One by one, 11 crystals that contain oxygen can be calculated with rigid-ion Morse in LAMMPS 22 Jul 2025. The question is which of them has a volume per atom of 10.84 Å³, within 0.30 Å³.

What is known in advance is the mean atomic mass of each candidate, given in the following table.

<table>
<tr><th>candidate</th><th>mean atomic mass (u)</th></tr>
<tr><td>BaSiO3 (P2_12_12_1)</td><td>42.68</td></tr>
<tr><td>Zr3GeO8 (I-42m)</td><td>39.52</td></tr>
<tr><td>ZrZnO3 (R3c)</td><td>40.92</td></tr>
<tr><td>TiGe3O8 (P2)</td><td>32.81</td></tr>
<tr><td>MgZnO2 (Pna2_1)</td><td>30.42</td></tr>
<tr><td>ZrTi3O8 (P2)</td><td>30.23</td></tr>
<tr><td>ZrSi4Ge2SnO16 (Cm)</td><td>30.15</td></tr>
<tr><td>Ba2SrSn3O9 (Cmmm)</td><td>57.49</td></tr>
<tr><td>MgO (CsCl type)</td><td>20.15</td></tr>
<tr><td>MnSnO3 (R-3)</td><td>44.33</td></tr>
<tr><td>Ba2GeO4 (Pnma)</td><td>58.76</td></tr>
</table>

Earlier results for crystals that contain oxygen show that those with a higher mean atomic mass mostly have a larger volume per atom. This guides the choice of the next candidate.

1. The first candidate is ZrSi4Ge2SnO16, with a volume per atom of 9.72 Å³.
2. The result is too low. Aiming higher, we pick a candidate with a higher mean atomic mass, namely MgZnO2 with 30.42 u, and obtain 11.85 Å³.
3. That is too high, so the next candidate should have a lower mean atomic mass: ZrTi3O8, at 30.23 u. It gives 10.94 Å³.

That is close enough to the target to end the search, after three runs, with this crystal.